Using r2SCAN in VASP, the minimum direct gap is calculated for one candidate after another, in order to find which of 14 crystals of space group Cmc2_1 reaches 3.991 eV within 0.100 eV.

The table below lists the volume per atom of each candidate, as obtained in earlier calculations.

```json
[
  {"candidate": "AlGa2N3", "volume per atom (Å³)": 11.08},
  {"candidate": "LaTaO4", "volume per atom (Å³)": 13.71},
  {"candidate": "BaCaSnO4", "volume per atom (Å³)": 15.17},
  {"candidate": "B3P2N", "volume per atom (Å³)": 9.68},
  {"candidate": "RbKTe3", "volume per atom (Å³)": 40.29},
  {"candidate": "Zn3Se2S", "volume per atom (Å³)": 21.63},
  {"candidate": "RbKSe3", "volume per atom (Å³)": 32.62},
  {"candidate": "Ga2InAs3", "volume per atom (Å³)": 24.50},
  {"candidate": "Ti2N2O", "volume per atom (Å³)": 16.43},
  {"candidate": "Sr2Nb2O7", "volume per atom (Å³)": 13.90},
  {"candidate": "Ag2GeS3", "volume per atom (Å³)": 22.30},
  {"candidate": "LiSi2N3", "volume per atom (Å³)": 9.67},
  {"candidate": "TiSiO4", "volume per atom (Å³)": 20.52},
  {"candidate": "RbKS3", "volume per atom (Å³)": 28.76}
]
```

The choice is guided by earlier results for crystals of space group Cmc2_1: where the volume per atom is larger, the minimum direct gap mostly takes a smaller value. Starting with RbKSe3, the calculated minimum direct gap is 1.131 eV. As the value falls short of the target, the next candidate should have a smaller volume per atom. This is Ti2N2O, at 16.43 Å³, which gives 2.489 eV. Since the value is too low, a candidate with a smaller volume per atom is chosen, namely LiSi2N3 (9.67 Å³). The calculation gives 6.301 eV. The last two results suggest, by a linear estimate, a volume per atom of about 13.77 Å³. LaTaO4 is closest among those left, at 13.71 Å³. It yields 3.934 eV. The search is thus complete: this crystal meets the requirement within the tolerance.